Which pressure gives LiBS2 (R3m) a lattice parameter a of 3.310 Å, allowing 0.006 Å? The answer comes from calculations with PW91, run in VASP. Runs can only be done at 0, 2, 4, 6 and 8 GPa. Nothing in between is available.

We start at 6 GPa and obtain 3.285 Å. We know that pressure usually shortens the lattice parameters. With the value so far too low, the next setting to try is 2 GPa. It gives 3.340 Å.

A straight line through the last two runs reaches the target at about 4.2 GPa. The nearest available setting is 4 GPa, which gives 3.311 Å. The search ends at 4 GPa, where the value of 3.311 Å meets the target of 3.310 Å.